This search covers 8 elemental crystals. The goal is an elastic constant C12 of 220.41 GPa within 10.00 GPa, and we calculate candidates one at a time using SevenNet-l3i5 in SevenNet.

We already have the mean nearest-neighbour distance for all candidates from earlier calculations. Here they are:

\begin{tabular}{lrr}
\hline
candidate & structure & mean nearest-neighbour distance (Å) \\
\hline
Nb & bcc & 2.88 \\
Ti & hcp & 2.87 \\
Tc & hcp & 2.73 \\
Sr & fcc & 4.26 \\
Tc & fcc & 2.75 \\
Pt & fcc & 2.81 \\
Au & bcc & 2.87 \\
Ca & I4/mmm & 3.79 \\
\hline
\end{tabular}

For elemental crystals, earlier calculations suggest that the mean nearest-neighbour distance and the elastic constant C12 tend to move in opposite directions: a larger mean nearest-neighbour distance mostly means a lower elastic constant C12. That guides which candidate to try.

We start with Nb, which gives an elastic constant C12 of 150.39 GPa. Below the target. Tc (hcp) has a smaller mean nearest-neighbour distance, 2.73 Å, and gives 265.99 GPa. A straight line through the last two results puts the target at a mean nearest-neighbour distance of about 2.79 Å. Of the candidates left, Pt comes nearest (2.81 Å), and it gives 224.05 GPa. This crystal meets the requirement, which finishes the search after three runs.